# Share of Sn replaced by Ge required for a given net spin moment per atom of YMn6Sn6 (P6/mmm)

Question: at which share of Sn replaced by Ge does the net spin moment per atom of YMn6Sn6 (P6/mmm) reach 0.91 μB, within 0.01 μB? Calculations with PBE in VASP are used to answer it. Runs are possible only at the following settings: 0, 16.7, 66.7, 83.3 and 100 %.

At 0 %, the first calculation yields 0.99 μB. The first run used the outermost setting and gave a value that is too high. Only settings on one side remain, so the next run uses 66.7 %. It gives 0.93 μB.

Fitting a straight line to the last two results puts the target near 89 %. The run is made at 83.3 %, the nearest available setting, and gives 0.91 μB. The result matches 0.91 μB within the tolerance. The search ends here.